Here is our question. Which of 9 crystals of space group R-3 has a band gap of 5.02 eV, within 0.20 eV? We calculate the band gap for one candidate at a time, using PBE in GPAW 26.7.0. Keep in mind how the structures were prepared. They were relaxed earlier with PBEsol. Here are the candidates with their mean atomic mass. These values are known in advance.

| candidate | mean atomic mass (u) |
|---|---|
| Ru3WO8 | 51.3 |
| LiNbO3 | 29.6 |
| NiMo6Se8 | 84.4 |
| NaTaO3 | 50.4 |
| AlGaB2O6 | 21.4 |
| In6WO12 | 56.0 |
| AlBiO3 | 56.8 |
| LiAsO3 | 26.0 |
| WTeO6 | 50.9 |

Here is a useful pattern from earlier results. Among crystals of space group R-3, the band gap is mostly smaller when the mean atomic mass is higher. This guides the search.

1. The search starts at NiMo6Se8. There the band gap is 0.00 eV.
2. The result is below what we want. We turn to LiNbO3, which has a lower mean atomic mass of 29.6 u. Its calculation gives 3.98 eV.
3. The value lies below the target. The next candidate should have a lower mean atomic mass. AlGaB2O6 has 21.4 u, and it gives 4.99 eV.

Here we have found the crystal we were looking for. No more candidates need checking.